Finding the pressure that gives GaAlAs2 (P3m1) a specified lattice parameter a

At which pressure does the lattice parameter a of GaAlAs2 (P3m1) come to 3.94 Å, within 0.01 Å? Calculations with r2SCAN, carried out in VASP 6.6.1, are used to answer this. The settings for which runs can be made are limited to 0, 2, 4 and 8 GPa. Values between or beyond these cannot be calculated.

The first run, at 2 GPa, gives 3.97 Å. It is known that pressure usually shortens the lattice parameters. As the value so far is too high, the next setting lies on the side this indicates, and the run at 4 GPa gives 3.94 Å. The result agrees with the target of 3.94 Å within the tolerance, so the search is complete after two runs.